For WTe2 (single layer), the strain along the line at right angles to a shortest lattice vector under uniaxial stress giving an electron affinity of 3.487 eV, to within 0.004 eV, was sought through a series of calculations with PBEsol in VASP 6.6.1. Only the settings -1.6, -0.8, 0, +0.8 and +1.6 % were open to calculation.

The search began at 0 %, where the calculation gave 3.550 eV. The value lay above the target. Since a single run gave no direction, a second was made at -0.8 %, giving 3.496 eV. The result had moved toward the target without reaching it, so -1.6 %, further in the same direction, was tried next and gave 3.487 eV. With this value inside the tolerance, the search was complete after three runs.